For GaSb (zinc blende), the uniaxial strain along z giving a pressure of −1.26 GPa, within 0.06 GPa, is located through r2SCAN calculations in the unnamed plane-wave code. Calculations can be set up at +0.5, +1, +1.5, +2, +2.5 and +3 % and at no other settings.

A first calculation at +2 % yields −1.00 GPa. Stretching a crystal lowers the pressure in it. As the value is too high, +2.5 % is the next setting to try. It gives −1.23 GPa. That meets the target within the tolerance. The search stops here after two runs.